### Screening crystals that contain zinc by density

Among 15 crystals that contain zinc, I looked for one with a density of 5.91 g/cm³, within 0.10 g/cm³, calculating the density with PBEsol+D3 in GPAW for one candidate at a time. Below is the mean atomic mass of every candidate, which did not need to be calculated:

```
candidate	mean atomic mass (u)
ZnBePb2As4 (I-42m)	98.6
MgZn2S3 (P3m1)	41.9
KZnP (P6_3/mmc)	45.2
ZnBeSn2As4 (I-42m)	76.4
Mg3ZnS4 (P-43m)	33.3
ZnTe (P6_3mc)	96.5
Zn3Al3SbAs2Se3 (Cm)	65.5
ZnSiAs2 (I-42d)	60.8
ZnS (P6_3mc)	48.7
ZnS (wurtzite)	48.7
ZnCdSe2 (P-4m2)	83.9
ZnSe (wurtzite)	72.2
ZnTe (wurtzite)	96.5
Zn2GeSnAs4 (I-4)	77.7
Zn2TeS (P3m1)	72.6
```

The search was guided by a trend seen in earlier results for crystals that contain zinc, namely that a higher mean atomic mass mostly comes with a higher density.

The first calculation, for ZnSe, gave 5.52 g/cm³.

The result being too low, the next candidate was Zn2GeSnAs4, which has a higher mean atomic mass (77.7 u). It gave 5.59 g/cm³.

That is too low, so I took a crystal with a higher mean atomic mass next: ZnCdSe2, with a mean atomic mass of 83.9 u. It gave 5.74 g/cm³.

Since this falls short of the target, I turned to a crystal with a higher mean atomic mass, namely ZnTe (P6_3mc) (96.5 u), and obtained 5.93 g/cm³.

This is the crystal sought. The search took four runs in total.